## On locating a prescribed maximum zone-centre phonon frequency without LO shift among crystals of space group C2/m that contain sulfur

Among 11 crystals of space group C2/m that contain sulfur, a crystal is sought whose maximum zone-centre phonon frequency without LO shift is 398.7 cm⁻¹, to within 8.0 cm⁻¹. For this purpose the maximum zone-centre phonon frequency without LO shift is calculated candidate by candidate with PET-OMat-S using UPET.

From earlier calculations, the volume per atom is known for each of the candidates. The table below gives these values.

```
candidate  volume per atom (Å³)
Pb2SeS                     28.5
Mg5SeS4                    18.4
Ge3Se2S                    21.9
NaY2ScS4                   20.5
Ge8Se5S3                   21.8
Sn3Se2S                    26.8
Sr3Ir2S7                   22.1
Pb4TeSeS2                  29.8
Sr3Nb2S7                   24.0
Al2NiS4                    16.7
Pb3Se2S                    29.0
```

The selection makes use of the observation, from earlier results for crystals of space group C2/m that contain sulfur, that a larger volume per atom is mostly accompanied by a lower maximum zone-centre phonon frequency without LO shift. The calculation is first performed for Mg5SeS4, yielding a maximum zone-centre phonon frequency without LO shift of 307.2 cm⁻¹. To raise the result, a crystal with a smaller volume per atom is required, and Al2NiS4, with 16.7 Å³, is selected. It gives 398.9 cm⁻¹. The target of 398.7 cm⁻¹ is met within the tolerance, and the search among the crystals ends here.